The biaxial strain in the (100) plane is to be found at which MgWO4 (P2/c) has a band gap of 5.83 eV, within 0.01 eV. Calculations are done with PBE0@PBE in GPAW. The geometries used here come from an earlier relaxation with PBEsol. Calculations are possible at -0.8, 0, +0.8 and +1.6 % and at no other setting.

A first run at 0 % gives 5.85 eV. This lies above the target. For a second point, the run at +1.6 % gives 5.77 eV. The target lies between the results at 0 % and +1.6 %. Next, +0.8 % is run, between the two, giving 5.82 eV. This result lies within the tolerance, so no further runs are needed. Total: three runs.